Using r2SCAN+rVV10 in VASP, we searched for the pressure giving a density of 4.522 g/cm³ for Zr2Sn2SeS7 (P3m1), to within 0.010 g/cm³. The available runs covered 0, 0.5, 1 and 2 GPa and no other settings.

The search began at 0 GPa, with a result of 4.277 g/cm³. The value was too low. Since pressure raises the density, the next run used 0.5 GPa, which gave 4.349 g/cm³.

A straight line through the last two runs reached the target at about 1.70 GPa. The nearest available setting was 2 GPa, which gave 4.515 g/cm³. The value was within the tolerance, which ended the search.